Search among 11 crystals that contain phosphorus for one with a band gap of 2.5 eV, with a tolerance of 0.1 eV. The band gap of each candidate is calculated in turn, with HISS in the unnamed plane-wave code. The geometries used here come from an earlier relaxation with r2SCAN. Already available for every candidate is the mean atomic mass, listed here.

| candidate | structure | mean atomic mass (u) |
|---|---|---|
| Li3PS4 | I-42m | 22.50 |
| CdPbP2 | I-42d | 95.39 |
| GaIn4As2P3 | Imm2 | 77.18 |
| B3SbAsP | P3m1 | 43.35 |
| ZnP2 | Pna2_1 | 42.44 |
| In4As3P | P-43m | 89.38 |
| RhP2 | P2_1/c | 54.95 |
| Al3In2As2P3 | R3m | 55.34 |
| In4AsP3 | P-43m | 78.39 |
| Ga6Sb5P | Pmm2 | 88.18 |
| GaIn2As2P | I-4m2 | 80.03 |

Previous data on crystals that contain phosphorus link a higher mean atomic mass to a smaller band gap in most cases, and that steers which candidate comes next.

A first calculation on Ga6Sb5P returns 1.0 eV.

Since this falls short, a candidate with a lower mean atomic mass is chosen: Al3In2As2P3 (55.34 u), which returns 1.8 eV.

The linear estimate from the last two results is a mean atomic mass of about 26.61 u. Of the crystals left, Li3PS4, at 22.50 u, is nearest, and it gives 4.5 eV.

A linear estimate from the last two results places the target near a mean atomic mass of 46.83 u. The closest remaining candidate is B3SbAsP (43.35 u), which gives 1.3 eV.

The two most recent results, joined by a straight line, point to a mean atomic mass of roughly 35.53 u. ZnP2, with 42.44 u, is the nearest remaining candidate, and its calculation gave 2.5 eV.

Close enough to 2.5 eV. This crystal is the one, found after five runs.